# Sr3GeS (P3m1): mean nearest-neighbour distance against biaxial strain in the (0001) plane

Aim: find the biaxial strain in the (0001) plane at which Sr3GeS (P3m1) has a mean nearest-neighbour distance of 3.059 Å (tolerance 0.002 Å). Method: PBEsol, run in GPAW 26.7.0. Possible settings for the runs: 0, +1, +2 and +3 % only.

Run 1, at 0 %, gives 3.021 Å. The result is too low, and stretching a crystal usually moves its atoms apart. Moved to +2 % accordingly, which gives 3.053 Å. The change was in the right direction but too small. Continued to +3 %, which gives 3.058 Å. That meets the target of 3.059 Å within tolerance. No further runs needed.